Calculations with AM05 in SIESTA 5.4.2 are made one candidate at a time to find which of 15 crystals that contain tin has a mean nearest-neighbour distance of 2.31 Å, within 0.04 Å.

The mean atomic mass of each candidate is already known and is listed below.

```
candidate	mean atomic mass (u)
SnSiO4 (Cmmm)	35.1
Cu2ZnSnS4 (I-42m)	54.9
CuAg2Sn (I-4m2)	99.5
KSnAs (P6_3mc)	77.6
Si5Ge2Sn (Cm)	50.5
BaSrSn2Se6 (Imm2)	93.6
TiSnPb2O6 (I4mm)	67.7
MgSnN2 (R3m)	42.8
SnO2 (Pbcn)	50.2
CsTlSnF6 (P3m1)	63.3
KTlSnF6 (P3m1)	52.9
V3SnO8 (Immm)	33.3
CaSnO3 (R-3)	41.4
Zn3Sn (I4/mmm)	78.7
Sr2TaSnO6 (P4/mmm)	57.1
```

Among crystals that contain tin, those with a higher mean atomic mass have mostly had a larger mean nearest-neighbour distance in earlier results, and the search uses this as a guide.

The first candidate is V3SnO8, with a calculated mean nearest-neighbour distance of 1.93 Å.

Since the value falls short of the target, a crystal with a higher mean atomic mass is chosen next. This is Cu2ZnSnS4, at 54.9 u, which gives 2.32 Å.

This crystal therefore meets the criterion, and the search stops after two runs.